The task is to find the pressure that gives AgI (wurtzite) a density of 5.56 g/cm³, to within 0.04 g/cm³. The runs use r2SCAN in VASP. Calculations are available only at the following settings: 0, 1, 2 and 4 GPa.

The first run, at 0 GPa, gives 5.49 g/cm³. So far the result is too low. It is known that pressure raises the density. The search therefore continues with 1 GPa and obtains 5.67 g/cm³. The search ends without a match. Settings 0 GPa and 1 GPa are neighbours, and their results enclose the target of 5.56 g/cm³, yet both miss the tolerance. Closest is 0 GPa at 5.49 g/cm³. Linear interpolation places the target near 0.4 GPa.